The task is to find a crystal among 15 crystals of four elements whose formation energy is -1.523 eV/atom. A deviation of 0.100 eV/atom is allowed. We calculate one candidate after another with MACE-MPA-0 in MACE 0.3.16. Earlier calculations give the mean nearest-neighbour distance of every candidate. These values are listed below.

```
candidate          mean nearest-neighbour distance (Å)
Ca2RuSnO6 (I4/m)                                  2.11
NaZr2BiO6 (Amm2)                                  2.11
ZrNbCN (R3m)                                      2.26
Cd4Te2SeS (R3m)                                   2.71
Ca4TeCI2 (C2/m)                                   2.80
Ba2TaBiO6 (I4/m)                                  2.21
NaLu2CuO4 (I-4m2)                                 2.23
NaZr2BiO6 (R3)                                    2.14
TiCo3Ru3Mo (P4mm)                                 2.57
NaGa2CuO4 (P-6m2)                                 1.98
SrTi2PbO6 (Amm2)                                  1.99
HgPb2TeSe2 (Immm)                                 3.03
MgZn2HgO4 (Cm)                                    2.03
MoSnBr2N2 (P-6m2)                                 2.34
CdHg4TeS4 (R3m)                                   2.62
```

Earlier data on crystals of four elements help here. In these, the formation energy is mostly higher where the mean nearest-neighbour distance is larger. This tells us which candidate to try.

The first candidate is MoSnBr2N2. Its formation energy comes out as -0.040 eV/atom.

The last result is too high. We therefore try NaGa2CuO4, whose mean nearest-neighbour distance of 1.98 Å is smaller. This gives -1.574 eV/atom.

The tolerance is met. We have found the crystal we were looking for.